Which of 8 crystals of space group P-43m has an effective electron mass of 0.11 mₑ, give or take 0.01 mₑ? To answer this, we calculate the effective electron mass of one candidate after another, using GLLB-SC in GPAW 26.7.0. Before these calculations, all structures were relaxed with a different method, r2SCAN.

The table below lists the minimum direct gap of every candidate, taken from earlier calculations.

```
candidate,minimum direct gap (eV)
Cu4ICl3,2.3
Mg3ZnSe4,4.0
Sc3AlN4,4.6
Cu4I3Cl,2.4
Zn4TeSe3,1.9
Mg4TeSe3,4.3
Zr3SiO8,7.0
Be4TeSe3,3.4
```

Earlier results for crystals of space group P-43m show that those with a larger minimum direct gap mostly have a larger effective electron mass, and we use this to guide the choice of candidates. We start with Cu4ICl3, whose effective electron mass comes out as 0.27 mₑ. Since we are above the target, the next candidate should have a smaller minimum direct gap. We choose Zn4TeSe3, whose minimum direct gap is 1.9 eV, and get 0.11 mₑ. This matches the target of 0.11 mₑ, so the search stops after two runs.